The aim is to find the biaxial strain in the (001) plane at which VC (rock salt) has a volume per atom of 8.75 Å³, within 0.02 Å³. Method: GFN1-xTB in tblite. Runs are possible only at the following settings: -1.6, -0.8, 0, +0.8 and +1.6 %.

Starting at -1.6 % gives 8.56 Å³.

The value so far is too low. Since stretching a crystal usually gives it more volume, the next setting is 0 %. It gives 8.76 Å³.

The result lies within the tolerance, so no further run is needed.